The task is to find which of 13 crystals that contain lanthanum has an elastic constant C44 of 108.53 GPa, within 4.00 GPa. The elastic constant C44 is calculated for one candidate at a time, with SevenNet-0 in SevenNet.

For each candidate, the mean nearest-neighbour distance is known from previous calculations. The table collects these values.

| candidate | mean nearest-neighbour distance (Å) |
|---|---|
| LaLu2BiO6 (P-3m1) | 2.229 |
| Li3LaSbP (P3m1) | 2.717 |
| LaLuRh6B4 (P6/mmm) | 2.365 |
| CsLaGe2O6 (P4/mmm) | 2.118 |
| LaLuAl2O6 (P4/mmm) | 2.010 |
| BaLaAlO4 (I4mm) | 2.145 |
| LaNbSn2O6 (R-3) | 2.145 |
| LaLuO3 (P3m1) | 2.283 |
| LaMnAs (P4/nmm) | 2.734 |
| LaFeGe (P-62m) | 2.729 |
| LaAl2Pb2 (P-3m1) | 3.022 |
| KLaSn2O6 (P4/mmm) | 2.208 |
| Li3LaSeC (P3m1) | 2.374 |

The candidates are crystals that contain lanthanum. For such crystals that contain lanthanum, earlier results link a larger mean nearest-neighbour distance with a lower elastic constant C44 in most cases. The choice relies on this link.

1. The search starts with LaAl2Pb2. The result is 9.88 GPa.
2. That is too low. The next candidate has a smaller mean nearest-neighbour distance. It is CsLaGe2O6, with a mean nearest-neighbour distance of 2.118 Å. It gives 107.50 GPa.

This is the crystal sought. The search is complete.